**Target minimum direct gap in crystals with the rock-salt structure**

Which of 8 crystals with the rock-salt structure has a minimum direct gap within 0.20 eV of 3.96 eV? Candidates are calculated one by one with AM05 in Elk. The crystal structures were relaxed with r2SCAN before these calculations.

Each candidate's mean atomic mass is known beforehand and is given in the table below.

| candidate | mean atomic mass (u) |
|---|---|
| PbTe | 167 |
| PbS | 120 |
| SrO | 52 |
| MgO | 20 |
| PbSe | 143 |
| RbBr | 83 |
| CaO | 28 |
| MgS | 28 |

The candidates are crystals with the rock-salt structure. For such crystals with the rock-salt structure, earlier results link a higher mean atomic mass with a smaller minimum direct gap in most cases. The choice relies on this link. For the first candidate, PbSe, the minimum direct gap comes out as 0.36 eV. To bring the value up, CaO is calculated next, with a lower mean atomic mass of 28 u. It yields 3.97 eV. The value falls inside the tolerance. This is the crystal the search was for.